## A target effective electron mass among crystals of four elements

The search here runs through 13 crystals of four elements, looking for an effective electron mass of 0.41 mₑ within 0.03 mₑ. Each candidate is calculated in turn with LDA, using CP2K. The structures themselves come from an earlier relaxation with PBE.

Earlier calculations already give the minimum direct gap of each candidate, as the table shows.

```
candidate         minimum direct gap (eV)
Sc4AlGa3N8 (Pm)                       2.6
Sc2AlGaO6 (R3)                        4.4
Cd2GeSnO6 (R3)                        1.0
Al2GaIn4P7 (R3m)                      0.5
YSc2Ga2N5 (R3m)                       1.4
Zr2As3PS12 (Pm)                       1.0
Y2ScInN4 (Cm)                         1.3
Sc3AlInN5 (R3m)                       1.5
ScInCdO4 (R3m)                        1.1
TiSnPb2O6 (Pmm2)                      1.7
MgZn2CdO4 (P3m1)                      0.3
ScAl2InN4 (P3m1)                      1.6
Sc2GaInO6 (R3)                        2.9
```

Earlier results for crystals of four elements show that those with a larger minimum direct gap mostly have a larger effective electron mass as well, which helps guide the choice.

A calculation for Cd2GeSnO6 opens the search and yields 0.14 mₑ. To bring the value up, a crystal with a larger minimum direct gap is chosen: Sc4AlGa3N8, at 2.6 eV. It gives 0.35 mₑ. A straight line through the last two results puts the target at a minimum direct gap of about 3.1 eV. Of the candidates left, Sc2GaInO6 comes nearest (2.9 eV), and it gives 0.42 mₑ. This is the crystal the search was looking for, found after three runs.